We are looking for a crystal with a maximum gap near the Fermi level of 1.15 eV, within 0.07 eV, among 14 point defects in crystals that contain gallium. The maximum gap near the Fermi level of each candidate is calculated with r2SCAN in VASP 6.6.1, one by one.

The table below collects the distance to the site's neighbours of each candidate, taken from earlier calculations.

```
candidate   crystal structure                      defect  mean distance to neighbours (Å)
AgGaS2                  I-42d                    12.5% Zn                           2.4024
GaAgTe2                 I-42d                      25% Hg                           2.8091
Al4GaSb5                 Imm2                      10% Te                           2.7643
ScGaN2                   P3m1  Si-doped, cell of 36 atoms                           1.7995
Al4GaInAs6               C222  Sb-doped, cell of 24 atoms                           2.6178
AlGa4AsP4                 R3m  Zn-doped, cell of 30 atoms                           2.3613
GaAlP2                  P-4m2  Zn-doped, cell of 32 atoms                           2.3618
GaAlN2                   R-3m                    12.5% Ge                           2.1199
AlGa3P4                    Cm   N-doped, cell of 32 atoms                           2.0305
Al3GaO6                    Cm  Si-doped, cell of 30 atoms                           1.8307
Sc2GaInO6                  R3  Pb-doped, cell of 40 atoms                           2.3121
ScAl2Ga3N6                 Cm                     5.56% C                           2.0310
AlGa3Sb4                 Pmm2  Sn-doped, cell of 32 atoms                           2.6267
AlGa2As3               P6_3mc  Zn-doped, cell of 36 atoms                           2.4467
```

Previous results give us a rule of thumb for point defects in crystals that contain gallium. When their distance to the site's neighbours is larger, their maximum gap near the Fermi level is mostly smaller, and this guides the choice.

The first candidate is Pb-doped Sc2GaInO6, with a maximum gap near the Fermi level of 1.72 eV.

The value lies above the target. A crystal with a larger distance to the site's neighbours should help, so Sb-doped Al4GaInAs6 (2.6178 Å) is next, giving 1.51 eV.

That is too high, so the next pick has a larger distance to the site's neighbours: Al4GaSb5 with 10% Te, at 2.7643 Å. It gives 1.11 eV.

That matches the target of 1.15 eV, so this crystal is the one the search was after.